# Finding a crystal with a chosen shear modulus among crystals of three elements

The question in this section is which of 12 crystals of three elements has a shear modulus of 36 GPa, to within 4 GPa. The shear modulus was calculated one candidate at a time with PET-OMat-S in UPET 0.3.1.

Values of the mean nearest-neighbour distance from earlier calculations are available for all the candidates and are listed in the table.

| candidate | mean nearest-neighbour distance (Å) |
|---|---|
| Rb4MoSe4 (P-43m) | 2.906 |
| Al8Sb3As5 (Cm) | 2.521 |
| Ca3Y3Sn2 (Pmmm) | 3.433 |
| Ga2AsP (R-3m) | 2.601 |
| TaCo6W (P-6m2) | 2.500 |
| TiPdSi (half-Heusler) | 2.543 |
| Mg2SeS (P3m1) | 2.500 |
| TaWC (P3m1) | 2.152 |
| SiGePb (C2/m) | 2.527 |
| Cd2Co2N (Cmmm) | 2.167 |
| Zn3Pt3Sn2 (Pmm2) | 2.688 |
| Pt6Si3Ge (C2/m) | 2.499 |

Previous results indicate that, for crystals of three elements, those with a larger mean nearest-neighbour distance tend to have a lower shear modulus. I used this to select the candidates.

1. The first candidate is SiGePb, and its shear modulus comes out as 21 GPa.
2. The value is below the target, so the next candidate has a smaller mean nearest-neighbour distance. This is TaCo6W (2.500 Å), which gives 124 GPa.
3. Since the result is too high, I moved to Al8Sb3As5, whose mean nearest-neighbour distance is larger at 2.521 Å, and this gives 34 GPa.

As this falls within the tolerance, this crystal is the one sought, and no further crystals were examined.